## Which pressure gives NaN3 (R-3m) the change in volume per atom we want?

The task is to find the pressure at which NaN3 (R-3m) has a change in volume per atom of -21.47 %, within 0.70 %. I use PBEsol in VASP 6.6.1 for the calculations. For this exercise, runs are possible at 2.5, 5, 7.5 and 10 GPa only.

Starting at 5 GPa, I obtain -13.90 %. The value is above the target. With a single run I cannot tell the direction, so I try 7.5 GPa next and get -18.05 %. I fit a straight line to the last two runs and read off about 9.6 GPa. The run at 10 GPa, the nearest available setting, gives -21.43 %. This is within the tolerance of the target, so I stop here after three runs.